The 12 crystals that contain indium considered here are calculated one at a time with PET-OMat-S+D3(BJ) in UPET 0.3.1, until one gives a maximum zone-centre phonon frequency without LO shift of 227 cm⁻¹ within 20 cm⁻¹.

The table below lists the volume per atom for each candidate, taken from earlier calculations.

| candidate | structure | volume per atom (Å³) |
|---|---|---|
| Sc4InN5 | I4/mmm | 11.5 |
| GaInSe2 | P6_3mc | 27.0 |
| Al2InSb2As | Cm | 28.6 |
| GaIn4Sb2P3 | Cm | 27.7 |
| InAlSb2 | R3m | 32.0 |
| InB3N4 | Imm2 | 11.6 |
| Al2GaIn3P6 | P3m1 | 22.8 |
| GaInTeSe | Cm | 30.3 |
| In5Sb2As3 | C2 | 31.0 |
| Ga3InSe4 | Cm | 25.7 |
| Ga4In3P7 | R3m | 22.5 |
| Sc5InN6 | P4/mmm | 11.5 |

Within crystals that contain indium, earlier work shows that a lower maximum zone-centre phonon frequency without LO shift is mostly found together with a larger volume per atom, and candidates are chosen accordingly. Ga3InSe4 is taken first. Its maximum zone-centre phonon frequency without LO shift is 285 cm⁻¹. The result exceeds the target. The next candidate is therefore GaInSe2, whose volume per atom is larger at 27.0 Å³, and it yields 261 cm⁻¹. The straight line through the two most recent results meets the target at a volume per atom of about 28.8 Å³. Nearest of the rest is Al2InSb2As, at 28.6 Å³, with a result of 343 cm⁻¹. Against expectation, the result for Al2InSb2As is further off, and the volume per atom alone cannot be relied upon. With the result above the target, In5Sb2As3 follows, having a volume per atom of 31.0 Å³, which is larger. Its result is 214 cm⁻¹. With the target of 227 cm⁻¹ met within the tolerance, the search ends here, after four runs, with this crystal.